Candidates come from a set of 8 crystals that contain gallium, and PBE calculations in SIESTA give the effective hole mass of each in turn until one reaches 0.62 mₑ, within 0.03 mₑ. Before these calculations, we relax all crystal structures with PBEsol.

For each candidate, earlier calculations supply the minimum direct gap, shown in the table that follows.

```
candidate   structure  minimum direct gap (eV)
Sc2GaBN4         P3m1                    2.554
Zn3Ga2O6          R3m                    1.178
Al2Ga3AsP4         Cm                    1.899
AlGa3O6            Cm                    2.807
AlGa5N6            Cm                    2.365
GaIn2BN4           Pm                    0.844
Sc2AlGaSb4       P3m1                    0.682
AlGa4Sb5          R3m                    0.303
```

Among crystals that contain gallium, a larger minimum direct gap mostly goes with a larger effective hole mass, according to earlier results. The search uses this to choose among the candidates. A calculation on Al2Ga3AsP4 opens the search and returns 0.27 mₑ. Too low, so we turn to AlGa5N6, whose minimum direct gap of 2.365 eV is larger. It gives 0.47 mₑ. The last two results suggest, by a linear estimate, a minimum direct gap of about 2.715 eV, so the next candidate is AlGa3O6 (2.807 eV). Its result is 3.44 mₑ. We next calculate Sc2GaBN4, whose minimum direct gap of 2.554 eV lies nearest to the estimate of about 2.387 eV from a straight line through the last two results. It gives 0.63 mₑ. That identifies the crystal in question, which ends the search after four runs.